A search of crystals that contain tantalum for a given shear modulus

Goal: a shear modulus of 156 GPa, within 4 GPa, among 8 crystals that contain tantalum. Candidates are run singly with PET-MAD-S 1.6 in UPET.

The formation energy of each candidate is known from earlier calculations and is listed below.

```
candidate          formation energy (eV/atom)
HfTaV4 (R-3m)                         −0.0292
Hf4Ta2NbC7 (C2/m)                     −0.9792
TaNb2Ge6 (C222)                       −0.2840
Ta3NbC4 (Cmmm)                        −0.7281
TaVRe2 (P2/m)                         −0.2521
TaNbTe8 (P422)                        −0.3331
Ta2NbRu3 (P4/mmm)                     −0.3291
TaRuCN (P4/mmm)                       −0.1697
```

In earlier results for crystals that contain tantalum, the formation energy and the shear modulus mostly move in opposite directions. A candidate with a higher formation energy is therefore expected to have a lower shear modulus.

Candidate one, TaRuCN, yields 68 GPa. The value is too low. Ta3NbC4, whose formation energy is lower at −0.7281 eV/atom, gives 136 GPa. From a straight line through the last two points, the target lies at a formation energy of roughly −0.8923 eV/atom. Hf4Ta2NbC7, with −0.9792 eV/atom, comes closest and gives 166 GPa. The results and the guiding rule place the required formation energy between −0.9792 eV/atom and −0.7281 eV/atom, for a target of 156 GPa. No remaining candidate has a formation energy in that range, so the search ends here. The nearest value obtained was 166 GPa, for Hf4Ta2NbC7.